Search over biaxial strain in the (001) plane for a target density in ScGeSe2I (I-4m2)

For ScGeSe2I (I-4m2), the biaxial strain in the (001) plane was sought at which the density equals 4.603 g/cm³ to within 0.007 g/cm³, using the unnamed code with PBEsol. Of all conceivable settings, runs are possible only at -2.4, -1.6, -0.8 and 0 %.

At -1.6 %, the first calculation yielded 4.650 g/cm³. Because stretching a crystal usually lowers its density, a result that is too high indicates on which side the next setting lies. 0 % was therefore run, giving 4.552 g/cm³.

A straight line through the last two runs reaches the target at about -0.83 %. The nearest available setting, -0.8 %, gave 4.600 g/cm³. The target of 4.603 g/cm³ is thereby met within the tolerance, and the search was stopped.